## Adjusting strain along [1-100] under uniaxial stress to set the uniaxial stress of MgZnO2 (R-3m)

The question is at which strain along [1-100] under uniaxial stress the uniaxial stress of MgZnO2 (R-3m) equals 4.12 GPa, to within 0.40 GPa. It is answered by rigid-ion Morse calculations carried out in LAMMPS. Runs are available only at the following settings: -1.6, -0.8, +0.8 and +1.6 %.

At −1.6 %, the calculated value is −4.49 GPa. The current result is too low. It is known that more stretching needs more tensile stress. Accordingly, +0.8 % is chosen next. Result: 2.09 GPa. From a linear estimate the target lies at about +1.54 %. At +1.6 %, the nearest available setting, the value is 4.16 GPa. The result agrees with the target of 4.12 GPa within the tolerance. The search is complete after three runs.